The aim was to find the biaxial strain in the (0001) plane for which BePdF6 (R-3) has a minimum direct gap of 1.586 eV, to a tolerance of 0.007 eV. Calculations were carried out with revPBE in GPAW 26.7.0. The crystal structures used in these calculations had previously been relaxed with PBE. Runs are available at -3.6, -2.4, -1.2 and 0 % and at no other settings.

An initial calculation at −2.4 % returned 1.635 eV. The value is too high, and one point alone does not indicate the direction of the trend. A second run at 0 % gave 1.567 eV. From a linear estimate through the last two runs, the target should be reached at roughly −0.7 %. At −1.2 %, the closest accessible setting, the value was 1.602 eV. Although the target of 1.586 eV is bracketed by the results for −1.2 % and 0 %, two neighbouring settings, neither lies within the tolerance, so the search stops without a match. The closest result is 1.602 eV, obtained with −1.2 %. Interpolating linearly, the target would be reached at roughly −0.7 %.